For CrO3 (Ama2), the strain along [001] under uniaxial stress is varied until the volume per atom reaches 13.870 Å³ within 0.009 Å³. All runs use PET-OMAD-S+D3(BJ) in UPET 0.3.1. The workflow accepts -1.5, -0.75, 0, +0.75 and +1.5 % as settings and no others.

A first calculation at −0.75 % gives 13.730 Å³.
The current value is too low. Since stretching a crystal usually gives it more volume, the next run uses 0 %, which gives 13.772 Å³.
From the last two runs, a linear estimate places the target at about +1.75 %. At +1.5 %, the nearest setting available, the result is 13.871 Å³.
With this result inside the tolerance, the workflow finishes after three runs.